Runs with PBEsol in FLEUR MaX-R8.1 were carried out on GaAlAs2 (R3m) to find the pressure that gives a band gap of 0.69 eV, within 0.01 eV. The structures used here had been relaxed beforehand with PBE. For this question, results can be obtained at 0, 0.5, 1 and 1.5 GPa only.

A first run was made at 0 GPa, giving 0.60 eV. The first run was made at an end of the available range, and the value obtained was too low. Only settings on one side therefore remain, and 0.5 GPa is used next. A value of 0.65 eV is obtained.

The linear estimate based on the last two runs is about 0.90 GPa. Since 1 GPa is the nearest available setting, it was chosen, giving 0.69 eV. This agrees with the target of 0.69 eV within the tolerance. The search is therefore completed, after three runs.